The pressure at which the density of PbS (rock salt) attains 7.77 g/cm³, to within 0.02 g/cm³, is to be determined. For this purpose, calculations are carried out with AM05 using SIESTA. The settings open to calculation are restricted to 0, 1, 2 and 3 GPa.

A value of 7.89 g/cm³ results from the first run, at 3 GPa.

Because the current result is too high and pressure raises the density, the search proceeds to 2 GPa. The value found there is 7.77 g/cm³. This value lies within the tolerance of the target, so the search is concluded after two runs.